Which of 11 crystals of space group P6_3/mmc reaches a density of 7.959 g/cm³, within 0.400 g/cm³? PET-OMat-S calculations in UPET 0.3.1 test one candidate at a time.

Each candidate's mean atomic mass is known beforehand and listed below.

| candidate | mean atomic mass (u) |
|---|---|
| NaBeAs | 35.64 |
| Rb3Bi | 116.35 |
| Li2MgPb | 61.35 |
| Zr2TaC | 93.85 |
| Pt2Si | 139.41 |
| LuIn3C3 | 79.35 |
| LaCuSn | 107.06 |
| InCuO2 | 52.59 |
| ScOs2 | 141.81 |
| NiPtGe | 108.80 |
| Ti3In | 64.61 |

Among crystals of space group P6_3/mmc, those whose mean atomic mass is higher have mostly shown a higher density in earlier results. The search uses this as a guide.

The first candidate, NiPtGe, gives 12.791 g/cm³.

This is too high. The next candidate should have a lower mean atomic mass. Li2MgPb, at 61.35 u, gives 4.489 g/cm³.

Linear estimate: a mean atomic mass of about 81.18 u. Nearest remaining candidate LuIn3C3 (79.35 u), result 8.091 g/cm³.

That matches the target of 7.959 g/cm³, so this is the crystal sought, found after three runs.